## The strain along [001] under uniaxial stress that gives Sn4Pb2Se3S3 (Pm) a chosen volume per atom

The task is to find a strain along [001] under uniaxial stress for Sn4Pb2Se3S3 (Pm). At that strain along [001] under uniaxial stress, the volume per atom should be 27.185 Å³, within 0.008 Å³. Calculations with PET-OMat-S in UPET 0.3.1 answer this. The settings at which a calculation may be performed are restricted to -1.5, -1, -0.5 and 0 %.

Start at 0 %. The result is 27.293 Å³. So far the result was too high. It is known that stretching a crystal usually gives it more volume. That pointed to -0.5 % as the next setting. The run gave 27.231 Å³. A linear estimate puts the target near -0.87 %. The nearest setting available is -1 %. There the result is 27.180 Å³. The value is close enough to the target. No further runs are needed.

All runs are collected in the table below. The order is the order of calculation.

| strain (%) | volume per atom (Å³) |
|---|---|
| 0 | 27.293 |
| -0.5 | 27.231 |
| -1 | 27.180 |